Choosing the biaxial strain in the (0001) plane that gives ZnCd3S4 (P3m1) a wanted strain normal to the plane

This search concerns ZnCd3S4 (P3m1) and its strain normal to the plane. The target is -1.44 %, with a tolerance of 0.10 %. The setting to vary is the biaxial strain in the (0001) plane, and the runs use Stillinger-Weber in LAMMPS 22 Jul 2025. Calculations are available only at -2.4, -1.2, +1.2 and +2.4 %.

The first setting tried is +1.2 %. The calculation gives -0.71 %. At this point the value is too high. The relevant fact is that a crystal that is stretched in a plane usually gets thinner across it. This points to +2.4 % as the next setting. The run gives -1.45 %. The result lies within the tolerance. The search took two runs in total.